We seek, among 9 crystals that contain niobium, a crystal with a density of states near the Fermi level of 0.58 states/eV per atom to within 0.01 states/eV per atom. Each candidate is calculated in turn with PBE+D3(BJ), using VASP. The mean nearest-neighbour distance of each candidate is already known from earlier calculations and is listed in the following table.

| candidate | structure | mean nearest-neighbour distance (Å) |
|---|---|---|
| TaNbSe2S2 | C2/m | 2.508 |
| NbAsI | P3m1 | 2.676 |
| NbVSe2S2 | P-6m2 | 2.476 |
| NbW2SeS5 | Cm | 2.423 |
| NbBiSe2S2 | P3m1 | 2.662 |
| NbPtSe2S2 | P3m1 | 2.496 |
| NbWSeS3 | Cm | 2.437 |
| NbBiCl | P3m1 | 2.697 |
| NbSnTe2Se2 | P3m1 | 2.770 |

For crystals that contain niobium, earlier results suggest a simple guide: a larger mean nearest-neighbour distance usually comes with a higher density of states near the Fermi level. The choice of candidates follows this rule.

1. The first candidate is NbBiSe2S2, whose density of states near the Fermi level comes out as 0.80 states/eV per atom.
2. This is too high, so a crystal with a smaller mean nearest-neighbour distance comes next: NbVSe2S2, whose mean nearest-neighbour distance is 2.476 Å. It gives 0.73 states/eV per atom.
3. Since the result exceeds the target, we turn to a smaller mean nearest-neighbour distance and take NbW2SeS5, with 2.423 Å, which gives 0.34 states/eV per atom.
4. Joining the last two results by a straight line suggests a mean nearest-neighbour distance of about 2.456 Å for the target. Among the crystals not yet calculated, NbWSeS3, with 2.437 Å, lies nearest, and its result is 0.45 states/eV per atom.

Taken together, the results so far and the rule that guided the search place the wanted crystal at a mean nearest-neighbour distance between 2.437 Å and 2.476 Å. None of the candidates not yet computed falls within that interval, so the search ends here without a match. The closest result was that of NbWSeS3, at 0.45 states/eV per atom.